## Search for a target net spin moment per atom among crystals of four elements

Which of 10 crystals of four elements comes to a net spin moment per atom of 0.21 μB, within 0.03 μB, was determined through successive r2SCAN calculations in VASP 6.6.1, one candidate per run. All calculations start from geometries that had been relaxed with PBEsol.

Earlier calculations give the density of states near the Fermi level for each candidate, as shown below.

```
candidate,structure,DOS within 0.2 eV of the Fermi level (states/eV per atom)
La2GaRuO6,P4/mmm,0.172
TiAl4Ag2Mo,P4/mmm,0.422
MnCoPd3Pt3,P-4m2,0.720
FePdTe2Se2,P2/m,0.393
Sr2TiReO6,Fm-3m,0.274
Ti4CrAlN2,P-6m2,0.538
NaTiIN,R3m,0.231
Mg2Fe3Co3C2,P4mm,0.689
HfTiCrN3,Imm2,0.297
CdCu2SnO4,P-3m1,0.329
```

Earlier results for crystals of four elements show that those with a higher density of states near the Fermi level mostly have a larger net spin moment per atom, and this trend guided the choice.

The initial candidate, Mg2Fe3Co3C2, has a calculated net spin moment per atom of 0.92 μB. The result lies above the target, and the search moves to a lower density of states near the Fermi level. For Sr2TiReO6 (0.274 states/eV per atom) the calculation yields 0.21 μB. Its result meets the target of 0.21 μB within the tolerance, which identifies it as the crystal sought.